**Finding the strain along [0001] under uniaxial stress at which AlN (wurtzite) reaches a target minimum optical phonon frequency**

Calculations with MEAM in LAMMPS are used to find the strain along [0001] under uniaxial stress that brings the minimum optical phonon frequency of AlN (wurtzite) to 198 cm⁻¹, within 2 cm⁻¹. Calculations can be done at -2, -1, 0, +1 and +2 % and at no other setting.

A first calculation at 0 % yields 195 cm⁻¹. The result falls short of the target, and a single run gives no direction. A second run at -1 % yields 203 cm⁻¹. Since -1 % and 0 % are neighbours and their results bracket 198 cm⁻¹ without either falling within the tolerance, the search stops here. Of the two, 0 % is closer, at 195 cm⁻¹, and a straight line between them meets the target at about -0.4 %.